Which thickness of a film with (11-20) faces brings the mean nearest-neighbour distance of BeCdTeSe (P3m1) to 2.344 Å, give or take 0.001 Å? The calculations below, done with PET-OMAD-S in UPET 0.3.1, settle it. As for the grid, it covers 6.2, 8.3, 10.4 and 12.5 Å and nothing in between, since no other settings could be run.

First try: 8.3 Å, which gives 2.335 Å. The result falls short, but one point can't tell which way to move. At 10.4 Å, the second run gives 2.344 Å. Close enough: the result is within tolerance, and two runs were needed in total.